For Ta2O5 (Cm), the aim was to find the strain along [001] under uniaxial stress at which the volume per atom came to 13.185 Å³, to within 0.010 Å³. This was done by calculations with MACE-MPA-0+D3(BJ), using MACE. No settings other than 0, +1.5, +3 and +4.5 % could be used for the runs.

The first run, at 0 %, gave 12.986 Å³. Because stretching a crystal usually gives it more volume, and the value up to this point was too low, +1.5 % was taken as the next setting. It yielded 13.082 Å³. By a linear estimate through the last two points, the target lay at about +3.1 %. At +3 %, the nearest setting that could be used, the result was 13.179 Å³. This lay within the tolerance of the target, and the search ended there after three runs.